The aim was to find the pressure at which Re (hcp) attained a mean nearest-neighbour distance of 2.7206 Å within 0.0009 Å. Calculations were performed with PBEsol in VASP 6.6.1. Only the settings 0, 2, 4, 6 and 8 GPa were available for the calculations.

The search began at 0 GPa, which gave 2.7312 Å. The value obtained so far was too high. Since pressure usually brings the atoms closer together, the search moved to 2 GPa, which gave 2.7268 Å. A linear estimate based on the last two runs gave about 4.8 GPa, and the next calculation was made at the nearest setting, 4 GPa. It gave 2.7224 Å. Continuing in the same direction beyond the last setting, a run at 6 GPa gave 2.7181 Å. No setting satisfied the tolerance. The target of 2.7206 Å fell between the results for 4 GPa and 6 GPa, which are neighbours among the available settings. 4 GPa gave the nearest value, 2.7224 Å. A straight-line interpolation between the two results reached the target at about 4.8 GPa.